Calculations with PET-MAD-S 1.6 in UPET 0.3.1 are used to find the share of K replaced by Rb at which K4ZnP2 (R-3m) attains a formation energy of -0.540 eV/atom, to within 0.002 eV/atom. Runs can be carried out at 0, 25, 50, 75 and 100 %, and at no other setting.

Starting at 50 %, the calculation returns -0.517 eV/atom. As the value exceeds the target and the direction of change is not yet known, a further run at 75 % is made. It yields -0.509 eV/atom. The direction was wrong. A run on the other side, at 25 %, yields -0.528 eV/atom. Because the previous step fell short, the setting is advanced to 0 %. The result is -0.541 eV/atom. This value lies within the tolerance of the target, so the search stops here. An interpolation between the runs gives about 1.9 % for a value of precisely -0.540 eV/atom.

All runs described above appear in the table below, in the order of their execution.

| share replaced (%) | formation energy (eV/atom) |
|---|---|
| 50 | -0.517 |
| 75 | -0.509 |
| 25 | -0.528 |
| 0 | -0.541 |